# Finding a crystal among crystals of three elements that has the wanted band gap

We looked for a crystal with a band gap of 1.75 eV, give or take 0.07 eV, among 9 crystals of three elements. Candidates were calculated one by one with PBE in GPAW. For the structures, we relied on a prior relaxation with PBEsol.

For each candidate, the mean atomic mass is already available:

<table>
<tr><th>candidate</th><th>structure</th><th>mean atomic mass (u)</th></tr>
<tr><td>AlInP2</td><td>P-4m2</td><td>50.9</td></tr>
<tr><td>TaAlO4</td><td>C2/m</td><td>45.3</td></tr>
<tr><td>Mn3Ga2Co3</td><td>P-4m2</td><td>60.1</td></tr>
<tr><td>Pb2SeS</td><td>P4/mmm</td><td>131.4</td></tr>
<tr><td>Al3Ga2As5</td><td>Imm2</td><td>59.5</td></tr>
<tr><td>In4AuPt</td><td>R-3m</td><td>141.9</td></tr>
<tr><td>Ta2AsP</td><td>Imm2</td><td>116.9</td></tr>
<tr><td>Cd3TeSe2</td><td>Cmc2_1</td><td>103.8</td></tr>
<tr><td>AuPd2Sn</td><td>Ama2</td><td>132.1</td></tr>
</table>

Earlier results for crystals of three elements show that those with a higher mean atomic mass mostly have a smaller band gap. This helps decide which candidate to try next.

First up is AuPd2Sn. Its band gap comes out at 0.00 eV. That is too low, so next comes a crystal with a lower mean atomic mass: Mn3Ga2Co3, at 60.1 u. It gives 0.00 eV. Since that is too low, we pick TaAlO4, whose mean atomic mass is lower at 45.3 u. Its result is 4.11 eV. The last two results, joined by a straight line, point to a mean atomic mass near 53.8 u. Of the remaining crystals, AlInP2 fits best (50.9 u). Its result is 1.63 eV. After four runs, the search ends without a match. Going by the results so far and the rule behind the search, the crystal we want should have a mean atomic mass between 45.3 u and 50.9 u, but none of the untried candidates falls in that range. The nearest result was AlInP2's, at 1.63 eV.